This search covers 15 crystals that contain niobium. The goal is an elastic constant C11 of 378.3 GPa, within 10.0 GPa. Each candidate is calculated in turn with PET-OMat-S in UPET. The table below lists the formation energy of each candidate. These values come from earlier calculations.

| candidate | formation energy (eV/atom) |
|---|---|
| Nb3CN2 (P-6m2) | -0.87 |
| Ti2NbC2N (I4mm) | -1.06 |
| NbSi3N4 (Pm-3m) | 0.17 |
| NbAlC2 (P6_3mc) | 0.08 |
| NbW2Mo (P4mm) | -0.06 |
| NbAlWC (P-3m1) | -0.27 |
| YNbFe4 (F-43m) | -0.03 |
| HfNbRuN3 (P3m1) | -0.75 |
| HfNb3Mo2C3 (P3m1) | -0.42 |
| TaNbSi2 (P4/mmm) | -0.14 |
| Nb4CrCN4 (R3m) | -0.76 |
| HfNbGe2 (R-3m) | -0.36 |
| HfNbSi2 (R-3m) | -0.40 |
| HfTiNbN3 (I4mm) | -1.52 |
| NbAl2Co8W (P3m1) | -0.16 |

Earlier results for crystals that contain niobium show a trend. Those with a higher formation energy mostly have a lower elastic constant C11. This trend guides the choice of candidates.

Candidate one is NbAlC2. Its calculated elastic constant C11 is 270.5 GPa. The value falls short of the target. The search moves to a lower formation energy. HfNbGe2 has -0.36 eV/atom and gives 182.2 GPa. The result for HfNbGe2 moved away from the target, against the rule of thumb. So the formation energy is not all that counts. The search goes on. Since the value is too low, we try Ti2NbC2N, which has a lower formation energy of -1.06 eV/atom. Result: 490.8 GPa. A straight line through the last two results puts the target at a formation energy of about -0.80 eV/atom. Of the crystals left, Nb4CrCN4 comes nearest, with -0.76 eV/atom. It gives 384.0 GPa. This crystal meets the target. No further candidates were checked.